**Which of the crystals of three elements has the wanted volume per atom?**

Our aim was to find a candidate among 13 crystals of three elements with a volume per atom within 0.60 Å³ of 19.09 Å³. The calculations were done one crystal at a time in the unnamed plane-wave code with r2SCAN. To guide the search, the table shows the known mean atomic mass of each candidate.

```
candidate	mean atomic mass (u)
NbAlO4 (Pnc2)	31
Ga2InSn3 (I-4m2)	102
Zn2CdCu (P4/mmm)	77
GaMoO4 (Cmmm)	38
LiAuCl2 (R-3m)	69
CuAgSn3 (P3m1)	106
TaNbW2 (F-43m)	160
Mg3ZnSi2 (Pn-3m)	32
In2SbP (P3m1)	96
Si3SnO8 (Cmmm)	28
CaTiO3 (Amm2)	27
GaIn3N4 (P6_3mc)	59
ScInO3 (R32)	42
```

Earlier results for crystals of three elements show that those with a higher mean atomic mass mostly have a larger volume per atom. We used this to guide which candidate to try. We started with GaMoO4, which gives 10.42 Å³. The value is below the target, so we picked In2SbP, which has a higher mean atomic mass (96 u). Its result is 30.31 Å³. A straight line through the last two results puts the target at a mean atomic mass of about 63 u. Of the candidates left, GaIn3N4 comes nearest (59 u), and it gives 14.43 Å³. A linear estimate based on the last two results gives a mean atomic mass of about 70 u. Of the remaining crystals, LiAuCl2 is closest at 69 u, and its result is 19.37 Å³. Since this is within the tolerance of the target, we can stop here.